Target: a formation energy of -0.42 eV/atom, within 0.02 eV/atom. Candidates: 8 crystals of space group Cm that contain selenium. Each is calculated in turn with LDA in CP2K 2026.2. Earlier calculations give the volume per atom of each candidate:

| candidate | volume per atom (Å³) |
|---|---|
| Ga4Te3Se3 | 24.2 |
| Ga4SeS3 | 21.4 |
| MoTeSe | 22.3 |
| Ga2Sb2Te3Se3 | 26.7 |
| GeSb2Te3Se | 28.4 |
| Mo3Se2S4 | 17.9 |
| BiSbSe3 | 26.2 |
| Zn2CdTe2Se | 27.2 |

For crystals of space group Cm that contain selenium, volume per atom and formation energy mostly rise together: a larger volume per atom, a higher formation energy. This guides which candidate comes next. The search starts with Ga2Sb2Te3Se3. The result is -0.17 eV/atom. The result is above the target. Ga4Te3Se3 has a smaller volume per atom (24.2 Å³) and is tried next. It gives -0.25 eV/atom. A straight line through the last two results puts the target at a volume per atom of about 18.9 Å³. Of the candidates left, Mo3Se2S4 comes nearest, with 17.9 Å³. It gives -0.96 eV/atom. Linear estimate: a volume per atom of about 22.7 Å³. Nearest remaining candidate: MoTeSe, with 22.3 Å³. Result: -0.42 eV/atom. This is the one that was looked for, with the target of -0.42 eV/atom met.